Our goal is a crystal with a minimum direct gap of 3.61 eV, allowing 0.09 eV either way. There are 8 crystals of space group P4/mmm that contain bromine to choose from, and each calculation, done with PBE+D3 in CP2K 2026.2, covers one of them. For every candidate the mean atomic mass is already known. Here it is:

```
candidate   mean atomic mass (u)
CsPbIBr2                     125
Cs2IBr                       118
K4HBr3                        50
Cs2BaPbBr6                   109
LiAgBrCl                      58
RbPbI2Br                     125
Rb2IBr                        94
K2IBr                         71
```

To choose the next candidate, we use a trend from earlier results for crystals of space group P4/mmm that contain bromine: where the mean atomic mass is higher, the minimum direct gap is mostly smaller.

1. Our first calculation is for Cs2BaPbBr6, and it gives a minimum direct gap of 2.26 eV.
2. This is too low, so a crystal with a lower mean atomic mass is chosen next: K2IBr, with a mean atomic mass of 71 u. It gives 3.26 eV.
3. A linear estimate from the last two results suggests a mean atomic mass of roughly 58 u. We take LiAgBrCl, whose mean atomic mass of 58 u is nearest, and get 3.33 eV.
4. Being below the target, the result points to a lower mean atomic mass. For K4HBr3 (mean atomic mass 50 u), the calculation gave 3.64 eV.

The result is close enough, so the search can stop here with this crystal.